Among 15 crystals that contain ruthenium, one with a density of 4.9 g/cm³ within 0.3 g/cm³ is sought. Candidates are calculated one after the other with PET-OMat-S using UPET 0.3.1. Each candidate is listed below together with its mean atomic mass, which is already known.

| candidate | structure | mean atomic mass (u) |
|---|---|---|
| NbCrRu4N6 | P-3m1 | 52.77 |
| Ti4Al3Ru | Im-3m | 46.69 |
| Ni2PtRu | R-3m | 103.38 |
| Al4CoNi2Ru | R-3m | 48.16 |
| Al7Ni2Cu3Ru2 | P4mm | 49.93 |
| MnGa2Ru | P4/mmm | 73.86 |
| CeRu4Sb12 | Im-3 | 117.97 |
| RhRu3 | Imm2 | 101.53 |
| Sc2AlRu | P4/mmm | 54.49 |
| EuYAl6Ru4 | P6/mmm | 67.25 |
| TaNbRu2 | P2/m | 119.00 |
| Pd2Ir3RuSi3 | Amm2 | 108.31 |
| PtRu11 | Pmm2 | 108.90 |
| Co5Ru | P2/m | 65.96 |
| NiIrRu2Si8 | P2/m | 56.48 |

As earlier results for crystals that contain ruthenium show, those with a higher mean atomic mass mostly have a higher density as well, and this relationship informs the order in which candidates are examined.

The calculation for EuYAl6Ru4, taken first, gives 6.3 g/cm³.

This value is too high, so a crystal with a lower mean atomic mass is considered next: Sc2AlRu, whose mean atomic mass is 54.49 u. It gives 5.1 g/cm³.

With this result, the crystal sought has been found, the target of 4.9 g/cm³ having been met after two runs.